Finding a wanted maximum zone-centre phonon frequency without LO shift among crystals that contain zirconium

This section searches 11 crystals that contain zirconium for a crystal with a maximum zone-centre phonon frequency without LO shift of 137.9 cm⁻¹, allowing a deviation of 20.0 cm⁻¹. Calculations with PBEsol in the unnamed code are carried out for one candidate after another. The following table summarizes the mean nearest-neighbour distance of the candidates, as obtained in earlier calculations.

```
candidate          mean nearest-neighbour distance (Å)
Mg2ZrHfO6 (Fm-3m)                                2.195
Zr2Ti2SiGe (P4mm)                                2.610
ZrHf (WC type)                                   3.126
Ce2ZrSe6 (P-3m1)                                 2.813
ZrHfAlN3 (I4mm)                                  2.107
ZrTiSe4 (P2/c)                                   2.531
Zr2HfC2N (P3m1)                                  2.285
ZrTiZn2O6 (R3)                                   1.952
ZrHfV2N4 (P4/mmm)                                2.161
Zr6ZnSb2 (P-62m)                                 2.836
ZrCu2 (Cmcm)                                     2.580
```

For crystals that contain zirconium, earlier results show a general trend: where the mean nearest-neighbour distance is larger, the maximum zone-centre phonon frequency without LO shift is mostly lower. This trend guides the choice.

Starting with Ce2ZrSe6, the search obtains a maximum zone-centre phonon frequency without LO shift of 204.6 cm⁻¹.

Since the result is above the target, a crystal with a larger mean nearest-neighbour distance is chosen next. This is Zr6ZnSb2, whose mean nearest-neighbour distance is 2.836 Å, and its result is 252.5 cm⁻¹.

The result for Zr6ZnSb2 moved away from the target, against the rule of thumb, so the mean nearest-neighbour distance is not the only factor that matters. The search continues. Since the result is above the target, a crystal with a larger mean nearest-neighbour distance is chosen next. This is ZrHf, whose mean nearest-neighbour distance is 3.126 Å, and its result is 135.4 cm⁻¹.

This is close enough to the target of 137.9 cm⁻¹, and the search among the crystals ends here.